The question here is which thickness of a film with (010) faces gives AgW2 (Fmmm) a mean nearest-neighbour distance of 2.601 Å, within 0.005 Å. I calculated it with PBE in Quantum ESPRESSO. Runs are possible at 4.4, 6.6, 8.9 and 11.1 Å and at no other settings.

I started at 11.1 Å, which gives 2.695 Å. Since the starting setting was already an extreme one and the result was too high, I could only move in one direction. The next run, with 6.6 Å, gives 2.676 Å. I kept going the same way, to 4.4 Å, and got 2.598 Å. That is within the tolerance, so the search ends here.